Calculations with mBJ in VASP 6.6.1 were used to determine at which strain along [100] under uniaxial stress the effective hole mass of GeC3O8 (C2) comes to 2.646 mₑ, within 0.005 mₑ. The geometries were taken from an earlier relaxation with r2SCAN. Runs are available at 0, +1, +2 and +3 % and at no other settings, which means the setting in question can only be one of these.

A first calculation at +1 % yields 2.708 mₑ. Being too high, this value calls for a second run to settle the direction, made at 0 % and giving 2.748 mₑ. A straight line through the last two runs reaches the target at about +2.6 %, so the nearest available setting, +3 %, is taken next and gives 2.646 mₑ. This satisfies the tolerance, and the search is complete.